**Selection among crystals of space group P1 of a crystal with a prescribed volume per atom**

It is asked which of 10 crystals of space group P1 has a volume per atom of 19.19 Å³, within 0.40 Å³. The volume per atom is calculated with PBEsol in the unnamed code for one candidate at a time.

The mean atomic mass of each candidate is already known and is listed in the table below.

```
candidate       mean atomic mass (u)
Si3Ge5SnPb                      77.3
Zn2Cd3HgTe6                    119.5
Zn4Cd8Te4Se5S3                  90.1
MgGa2Te3Se                      89.4
Sn4P4IBr3                       80.4
AlGa10InAs2P10                  54.1
MgZn3Si4N8                      27.8
Zn3Hg3Se2S4                     90.3
Pb2BiSb3S6O6                    70.9
Si8Ge2SnC                       41.7
```

Earlier results for crystals of space group P1 show that those with a higher mean atomic mass mostly have a larger volume per atom. This is used to guide the choice of candidates.

For the first candidate, Sn4P4IBr3, the calculation gives 28.22 Å³.

This result is too high, so a crystal with a lower mean atomic mass is taken next: Si8Ge2SnC, with a mean atomic mass of 41.7 u. It gives 19.33 Å³.

This crystal is therefore the one that was sought, and the search ends.